**Finding a target volume per atom among crystals that contain ruthenium**

We calculate the volume per atom of 13 crystals that contain ruthenium one after another, with revPBE in Quantum ESPRESSO 7.5, until one lands within 0.20 Å³ of 23.10 Å³. The mean atomic mass of every candidate is already known:

```
candidate          mean atomic mass (u)
GaRu (CsCl type)                     85
RuSi (CsCl type)                     65
ZrNiRuSi2 (I-4m2)                    61
RuSe2 (Pa-3)                         86
RuS2 (Pa-3)                          55
Co2Ru4WMo (P-6m2)                   100
ZrPtRuSi2 (I-4m2)                    89
SrRu2PbO6 (Amm2)                     59
NbRu (CsCl type)                     97
TiRu (CsCl type)                     74
AlRu (CsCl type)                     64
RuTe2 (Pa-3)                        119
ZrRu (CsCl type)                     96
```

For crystals that contain ruthenium, earlier results link a higher mean atomic mass to a larger volume per atom in most cases. The search uses this to pick candidates.

The candidate RuSi goes first and gives 12.75 Å³. That is too low, so the next candidate has a higher mean atomic mass: RuTe2, at 119 u. It gives 23.01 Å³. This is the crystal sought. The search takes two runs in all.